## Screening of crystals of space group Pmmm for a chosen volume per atom

This search covers 10 crystals of space group Pmmm. It looks for a volume per atom of 18.1 Å³, within 0.6 Å³. Each run is an r2SCAN calculation in VASP 6.6.1 for a single candidate. The candidates and their known mean atomic masses are as follows.

| candidate | mean atomic mass (u) |
|---|---|
| ZrSiGeSnO8 | 37 |
| Zr2CN | 52 |
| YScB4 | 30 |
| RhIr | 148 |
| Ca3SnSe4 | 69 |
| Nb2Ni5Pd5 | 84 |
| ZrHf3Se8 | 105 |
| Pb4TeSeS2 | 137 |
| NiCuO2 | 39 |
| HfTi2VSi4 | 55 |

The choice of candidates relies on earlier results for crystals of space group Pmmm. There, the volume per atom mostly rises with the mean atomic mass. Those with a higher mean atomic mass mostly have a larger volume per atom.

The first calculation is for Pb4TeSeS2. The result is 29.6 Å³. Since the value is too high, Ca3SnSe4 follows. Its mean atomic mass of 69 u is lower. The calculation gives 26.8 Å³. Too high. The next pick is YScB4, whose mean atomic mass is lower, at 30 u. It gives 11.2 Å³. The last two results define a straight line. It reaches the target near a mean atomic mass of 47 u. Zr2CN is the nearest candidate left, at 52 u. It gives 12.6 Å³. Too low. The next pick is HfTi2VSi4, whose mean atomic mass is higher, at 55 u. It gives 14.8 Å³. After five runs, the search is closed without a result. By the guiding rule and the values obtained, the wanted crystal should have a mean atomic mass between 55 u and 69 u. No remaining candidate has a mean atomic mass in that range. The nearest value came from HfTi2VSi4, at 14.8 Å³.